In2CuAgSe2S2 (P-4): finding the biaxial strain in the (100) plane that gives the wanted density

This report tracks a search: we vary the biaxial strain in the (100) plane for In2CuAgSe2S2 (P-4) until its density reaches 5.34 g/cm³ within 0.01 g/cm³, calculating with PET-MAD-S 1.6 in UPET 0.3.1. We restrict the search to -1.6, -0.8, 0, +0.8 and +1.6 %, since the setup allows runs at these settings only.

Our first run uses 0 % and returns 5.29 g/cm³. The current value is too low, and stretching a crystal usually lowers its density. The next run therefore uses -0.8 % and returns 5.31 g/cm³. A straight line through the last two runs reaches the target at about -2.00 %. The nearest available setting is -1.6 %, and it gives 5.34 g/cm³. This falls within the tolerance, which completes the search in three runs.